This search aimed to find the pressure that brings the volume per atom of CoCuAg (Imm2) to 13.37 Å³, within 0.04 Å³. All runs used EAM in LAMMPS 22 Jul 2025. Only the settings 0, 3, 6 and 9 GPa were available for the runs.

At 6 GPa, the first calculation gave 13.12 Å³. Because pressure lowers the volume per atom and the last result was too low, the next setting followed directly: 0 GPa. Its run gave 13.68 Å³. The last two runs, joined by a straight line, pointed to about 3.3 GPa. The next run was at 3 GPa, the nearest available setting, and gave 13.39 Å³. This was within the tolerance, so the search ended after three runs.